Among 13 sheets that contain tellurium, we look for one whose electron affinity comes to 3.8 eV, allowing 0.1 eV either way. We calculate the electron affinity with r2SCAN+D3(BJ) in the unnamed code, one crystal at a time.

Before we begin, it helps to look at the band gap of each candidate. The values come from earlier calculations and are shown below.

| candidate | form | band gap (eV) |
|---|---|---|
| CdMoTeO6 | 2 layers | 3.48 |
| SiBiTe3 | single layer | 1.74 |
| GeSbTe3 | 2 layers | 0.69 |
| TiGeTe6 | 2 layers | 0.51 |
| Sn3TeSe8 | 2 layers | 0.32 |
| ThTe3 | single layer | 1.08 |
| InTe | turned 180°, Te over Te | 1.64 |
| As2Te2S | 3 layers | 0.91 |
| GeBiTe3 | 4 layers | 0.77 |
| Al2GaTe3 | 2 layers | 1.89 |
| ZrHfTeS3 | single layer | 0.17 |
| Bi2Sb4Te9 | single layer | 0.99 |
| Bi5SbTe9 | single layer | 1.13 |

When we choose among the candidates, a pattern from earlier results helps. In sheets that contain tellurium, those with a larger band gap mostly have a smaller electron affinity.

The first candidate is TiGeTe6. Its electron affinity comes out as 4.4 eV. Since the value exceeds the target, the next candidate should have a larger band gap. The calculation for InTe, whose band gap is 1.64 eV, gives 3.8 eV. We can stop here: this crystal meets the target of 3.8 eV.